Question: which pressure brings the volume per atom of Ca3Ga (Fm-3m) to 28.3 Å³, within 0.2 Å³? Method: r2SCAN in VASP. No setting other than 0, 2, 4 and 6 GPa is open for a run.

The search starts at 0 GPa. The result there is 30.3 Å³. A value that is too high calls for a change of setting. It is known that pressure lowers the volume per atom. This points to 2 GPa. With 2 GPa, the value is 28.3 Å³. The search ends here, after two runs. The result is within the tolerance.